## On the biaxial strain in the (010) plane at which Ni2PdPtSi4 (Pm) attains a set volume per atom

The biaxial strain in the (010) plane is to be found at which Ni2PdPtSi4 (Pm) has a volume per atom of 14.03 Å³, within 0.01 Å³. Calculations are done with PW91 in SIESTA. Runs can be performed at the following settings only: -1, 0, +1 and +2 %.

The first run is made at 0 %. Result: 13.89 Å³.

The value so far is too low. Since stretching a crystal usually gives it more volume, +2 % was run next. It gave 14.03 Å³.

With this, the target of 14.03 Å³ is matched within the tolerance. The search ends here.